At which pressure does CsYO2 (P6_3/mmc) have a change in volume per atom of -3.72 %, within 0.30 %? Calculations with PBEsol in VASP provide the answer. The calculations can only be run at the following settings: 1.5, 3, 4.5 and 6 GPa.

At 6 GPa, the starting point, the result is -5.84 %.

Since the first run, made at the end of the range, gave a value that was too low, every setting that could raise it lies on the same side. We take 3 GPa next and find -3.17 %.

The target is now enclosed by the runs at 3 GPa and 6 GPa. A run at 4.5 GPa, in between, gives -4.56 %.

No setting meets the tolerance. The target of -3.72 % falls between the results for the neighbouring settings 3 GPa and 4.5 GPa, and there is no setting between these two to try. Of the two, 3 GPa comes closer, giving -3.17 %. Interpolating linearly, we would expect the target near 3.6 GPa.